Using PBEsol in VASP, we vary the shear strain between [100] and [010] for PbF2 (P2_12_12_1) until its minimum direct gap comes to 4.14 eV, within 0.01 eV. Keep in mind that runs can be done only at 0, +2.25, +4.5 and +6.75 %.

The search begins with a run at 0 %, which gives 4.26 eV. An extreme setting was used first, and the result was too high. The remaining candidates all lie on one side of it. Next is +4.5 %, with a result of 4.19 eV. A straight line through the last two runs reaches the target at about +7.7 %. The nearest available setting is +6.75 %, which gives 4.14 eV. This result is close enough to 4.14 eV, so we stop here.